**Identifying a crystal with a chosen ionisation energy among films with (100) faces**

Using PBE in CP2K, we calculate the ionisation energy of 9 films with (100) faces in sequence until one reaches 4.446 eV within 0.100 eV. Before the calculations, each crystal structure was relaxed with PBEsol.

Below, each candidate is given with its band gap from prior calculations.

```
candidate,crystal structure,film,band gap (eV)
NbAlO4(100),C2/m,5.8 Å,3.6
TiO2(100),rutile,11.5 Å,2.0
AlGa4As5(100),Imm2,8.1 Å,1.0
Cd2Hg3Te3Se2(100),Imm2,4.5 Å,1.6
Zr2SO3(100),–,"10 Å, S at the surface",1.4
Y2Si3N4O3(100),P-42_1m,7.6 Å,1.4
Zr4As4C(100),I4/mmm,4.6 Å,0.6
SiGe4Sn(100),Imm2,"8.2 Å, H-capped",0.8
Ga2O3(100),C2/m,6.0 Å,2.3
```

Guided by earlier results for films with (100) faces, in which the ionisation energy is mostly higher where the band gap is larger, the search proceeds accordingly.

1. For Zr2SO3(100), the first candidate, the ionisation energy comes out as 6.629 eV.
2. The value is too high. Next comes Zr4As4C(100), with a smaller band gap of 0.6 eV, giving 4.338 eV.
3. From a straight line through the latest two points, the target corresponds to a band gap of about 0.6 eV. We calculate SiGe4Sn(100) (0.8 eV), the closest match, and obtain 4.458 eV.

With the target of 4.446 eV met, this crystal is the one sought, found after three runs.